The aim is to find, among 9 crystals of three elements, one with a formation energy of -0.305 eV/atom, within 0.060 eV/atom. Candidates are calculated one after another with PBEsol in VASP. The candidates and their known mean atomic masses are as follows.

```
candidate,mean atomic mass (u)
Zr2GeO3 (P-6m2),50.5
HfNb3N4 (Imm2),64.2
TiAl2Ir (I-4m2),73.5
AlPd2Si2 (P-3m1),59.2
Pt2Bi3Sb (R-3),189.8
TaNb3Se6 (Pm),93.3
MnFe4Co (Pm),56.2
Mg5TeS4 (R-3m),37.7
Ca2PF (P-3m1),32.5
```

Earlier results for crystals of three elements show that those with a higher mean atomic mass mostly have a higher formation energy. This guides the choice of the next candidate.

The search starts with Zr2GeO3, which gives -2.131 eV/atom. The value lies below the target, so the next candidate needs a higher mean atomic mass. TaNb3Se6, with 93.3 u, gives -0.887 eV/atom. The result is below the target. A crystal with a higher mean atomic mass is next, Pt2Bi3Sb at 189.8 u, and it gives -0.294 eV/atom. That settles it: this is the crystal that was looked for.